### Determination of the strain along [11-20] under uniaxial stress at which CdPbSe2 (P6_3mc) reaches a target band gap

Objective: find the strain along [11-20] under uniaxial stress at which the band gap of CdPbSe2 (P6_3mc) reaches 0.796 eV within 0.009 eV. Each run is a PBEsol calculation in VASP. Runs are available only at the following settings: -4.5, -3, -1.5 and 0 %.

At 0 %, the calculated value is 0.974 eV. The initial run, at the outermost available setting, gave a value that is too high. One side of the range is left. -3 % is tried next and yields 0.896 eV. The last step went in the right direction but not far enough. The next run is at -4.5 %, further on, and gives 0.800 eV. This value lies within the tolerance around the target of 0.796 eV, so the search stops here.